Screening of crystals that contain magnesium for a target band gap

To identify a crystal with a band gap of 6.694 eV (tolerance 0.200 eV) among 11 crystals that contain magnesium, PBE+D3 calculations were run in GPAW for one candidate at a time.

Earlier calculations had given the formation energy of every candidate. These values are collected in the following table.

| candidate | structure | formation energy (eV/atom) |
|---|---|---|
| MgAlHC | P4/mmm | 0.0607 |
| MgSnN2 | R3m | −0.3092 |
| MgZnSbI | P3m1 | −0.3064 |
| Mg2Ga3InO8 | R-3m | −2.1420 |
| MgCd2Te3 | P3m1 | −0.5657 |
| MgO | rock salt | −2.7864 |
| CsKMg2F6 | Fm-3m | −3.2875 |
| MgGa3InCdO8 | R3m | −1.8969 |
| Mg3ZnS4 | P4/mmm | −1.3185 |
| Mg3ZnO4 | P4/mmm | −2.4208 |
| MgSiN2 | R3m | −0.8831 |

Earlier results for crystals that contain magnesium had shown a tendency for those with a higher formation energy to have a smaller band gap, and the search made use of this.

1. A first calculation for Mg3ZnS4 yielded a band gap of 1.052 eV.
2. The value was below the target. A crystal with a lower formation energy, CsKMg2F6 at −3.2875 eV/atom, was calculated next and yielded 6.697 eV.

This crystal met the requirement, and the search ended after two runs.